An electron affinity of 3.854 eV, to within 0.100 eV, is the aim of a search among 15 films that contain silicon. Candidates are calculated one at a time with PBE0@PBE in GPAW. All calculations were performed on structures relaxed with PBE. Earlier calculations give the following values of the band gap for the candidates.

```
candidate       crystal structure                    film  band gap (eV)
Si3Ge(11-20)                 P3m1        15.6 Å, H-capped            2.1
SiO2(110)                     I-4                   6.3 Å            6.1
Si2CN4(100)                  Aea2                   5.5 Å            5.7
SiGe5(100)                  I-4m2         8.1 Å, H-capped            2.4
HfSiO4(110)              I4_1/amd                   9.4 Å            6.9
Y2Si2O7(110)                 C2/m                  16.3 Å            6.7
SnSiO4(010)                  Cmmm                   9.8 Å            3.6
SiGeN2O(100)                 P2_1                  14.5 Å            5.1
Si2SO3(0001)                    –   7 Å, S at the surface            4.8
LiAgSi4N6(110)                  –  9 Å, Ag at the surface            4.0
Si2P2O(010)                Cmc2_1                   9.5 Å            2.5
SiGe6(100)                   C2/m        16.3 Å, H-capped            1.9
SiSnC2(11-20)              P6_3mc                   8.4 Å            1.4
Si3N4(0001)                P6_3/m                   4.4 Å            3.4
MgSiO3(0001)                  R-3                   9.1 Å            6.3
```

For films that contain silicon, a larger band gap has mostly been found together with a smaller electron affinity. The next candidate is chosen on this basis.

The search starts with SnSiO4(010), giving 5.110 eV.

Too high a value is obtained, so the search moves to a larger band gap. For SiO2(110), with 6.1 eV, the result is 3.853 eV.

This crystal matches the target of 3.854 eV, and the search is stopped.